# Finding the shear strain between [1-100] and [11-20] that gives Al2SbP (R3m) a chosen minimum direct gap

The question here is at which shear strain between [1-100] and [11-20] the minimum direct gap of Al2SbP (R3m) comes within 0.009 eV of 0.971 eV. I answered it with HSE06@PBE calculations in GPAW. All calculations start from structures that I relaxed earlier with PBE. Calculations are possible at 0, +1.2, +2.4 and +3.6 % only, and at no other setting.

My first run was at +2.4 %, and the result is 0.854 eV. Since the result is too low and one run cannot show the direction, I ran a second calculation at +3.6 %. The result is 0.789 eV. A straight line through the last two runs reaches the target at about +0.2 %. The nearest setting available is 0 %, which gives 0.969 eV. The result meets the target of 0.971 eV within the tolerance, so the search ends after three runs.